Screening crystals that contain chlorine for a given density

We searched 10 crystals that contain chlorine for a density of 2.77 g/cm³ within 0.10 g/cm³, calculating one candidate at a time with SevenNet-l3i5+D3(BJ) in SevenNet. The known mean atomic mass of each candidate:

\begin{tabular}{lrr}
\hline
candidate & structure & mean atomic mass (u) \\
\hline
Li3AgCl4 & R-3m & 34 \\
Hg3BiSbS2Cl8 & Cm & 85 \\
BiSCl & Pnma & 92 \\
Te3Cl2 & P2\_1/c & 91 \\
CuHClF & R3m & 30 \\
BaSr3Cl4F4 & I4mm & 51 \\
BaSrCl2F2 & Imma & 56 \\
AgBiTeCl2 & Cmcm & 103 \\
GaTeCl & Pnnm & 78 \\
Ba2PCl & R-3m & 85 \\
\hline
\end{tabular}

Following earlier results for crystals that contain chlorine, in which a higher mean atomic mass mostly came with a higher density, the choice is made accordingly. Starting with GaTeCl, the density comes out as 4.44 g/cm³. Too high. Next is Li3AgCl4, with the lower mean atomic mass of 34 u, giving 3.25 g/cm³. Above the target, hence CuHClF next, whose mean atomic mass of 30 u is lower. Result: 2.76 g/cm³. The target, 2.77 g/cm³, is met within tolerance, so the search ends with this crystal after three runs.